Tuning the band gap of YGa2InO6 (P-3m1) by biaxial strain in the (0001) plane

Task: find the biaxial strain in the (0001) plane at which the band gap of YGa2InO6 (P-3m1) reaches 1.824 eV, within 0.010 eV. Calculations with PBEsol in VASP answer this. Runs are possible only at -3, -1.5, 0, +1.5 and +3 %.

A first calculation at 0 % returns 1.893 eV. Above target. A second run at +1.5 % is needed to see the direction, and it gives 1.824 eV. This lies within the tolerance. Done in two runs.